To find the share of Se replaced by Te that gives Ge2SeS (Pmn2_1) a lattice parameter a of 3.79 Å (within 0.01 Å), I ran a series of rev-vdW-DF2 calculations in Quantum ESPRESSO 7.5. Only the following settings can be run: 0, 25, 50, 75 and 100 %.

At 50 % the result is 3.87 Å. Since the result is too high and a single run cannot tell the direction, I checked 0 % as well. The result there is 3.79 Å. That counts as a match for the target, and the search is finished after two runs.